The question was at which strain along the line at right angles to a shortest lattice vector under uniaxial stress the minimum direct gap of CdCl2 (single layer) would be 5.208 eV, with a tolerance of 0.004 eV. It was answered by runs with HSE06 in Quantum ESPRESSO. The crystal structures had been relaxed beforehand with PBEsol. Only the settings 0, +1, +2 and +3 % were open to calculation.

The search began at 0 %, where the calculation gave 5.292 eV. The value from the first run was too high, and that run had already used a setting at the limit of the range. This left settings on one side only. The run with +1 % gave 5.265 eV. The straight line through the two most recent results crossed the target near +3.1 %. At +3 %, the nearest available setting, the result was 5.205 eV. The target of 5.208 eV was thereby met within the tolerance, and the search ended after three runs.